### Determination of the biaxial strain in the (001) plane at which Ga2O3 (C2/m) attains a target density

To locate the biaxial strain in the (001) plane giving a density of 5.692 g/cm³ (within 0.010 g/cm³) for Ga2O3 (C2/m), a series of GFN1-xTB calculations was run in tblite. The grid of settings comprised -1.6, -0.8, 0, +0.8 and +1.6 % only.

A first calculation was made at +0.8 % and gave 5.503 g/cm³. Because stretching a crystal usually lowers its density, and the result up to that point was too low, 0 % was chosen next. It gave 5.567 g/cm³.

A linear estimate from the last two runs placed the target near -1.56 %, so the next run was made at -1.6 %, the closest available setting. It gave 5.694 g/cm³. This lay close enough to the target of 5.692 g/cm³, and the search stopped after three runs.